The question here is which share of Cl replaced by Br brings the band gap of TiCdCl6 (single layer) to 1.817 eV, within 0.030 eV. We answer it with AM05 calculations in SIESTA 5.4.2. Results can be obtained for 0, 16.7, 50, 83.3 and 100 % and nothing in between.

To begin with, a run at 83.3 % gives 1.497 eV.

The value is below the target, and it is not yet clear which way the setting should change. At 16.7 % the result is 1.825 eV.

This meets the target of 1.817 eV within the tolerance, so no further runs are needed. In all, the search took two runs.